The aim is to find the biaxial strain in the (001) plane at which TiNbSi4 (C2/m) has a density of 4.717 g/cm³, within 0.007 g/cm³. The runs use r2SCAN in VASP. Calculations are available only at -0.75, 0, +0.75 and +1.5 %.

The search starts at 0 %. This gives 4.810 g/cm³. So far the value was too high. The search moved to +1.5 % because stretching a crystal usually lowers its density. This run gave 4.713 g/cm³. The value is within the tolerance of the target, so the search stopped. Exactly 4.717 g/cm³ would lie at about +1.438 %, interpolated between the runs.